Target: an effective hole mass of 0.177 mₑ, within 0.030 mₑ. Candidates: 10 crystals of space group Imm2. I calculate them one by one with PBE, in VASP 6.6.1.

The band gap of every candidate is already known from earlier calculations. I list them here.

```
candidate,band gap (eV)
ZrTiPb2O6,2.443
HfTi2Ni3Sn3,0.405
MnCd4Te5,0.463
Zr2HfGeO8,2.117
Zn4HgTeSe4,0.366
CaZn2TeS2,0.645
Ga3In2P5,0.889
Zn2CdHg2S5,0.553
Mg2HgTe3,1.111
Na2BiSbSeS3,0.361
```

Earlier results for crystals of space group Imm2 show that those with a larger band gap mostly have a larger effective hole mass. I use this to choose candidates.

I begin with Na2BiSbSeS3 and get an effective hole mass of 0.089 mₑ.

That is below the target. Next is MnCd4Te5, with a larger band gap of 0.463 eV. Result: 0.182 mₑ.

So this is the one, and I stop here.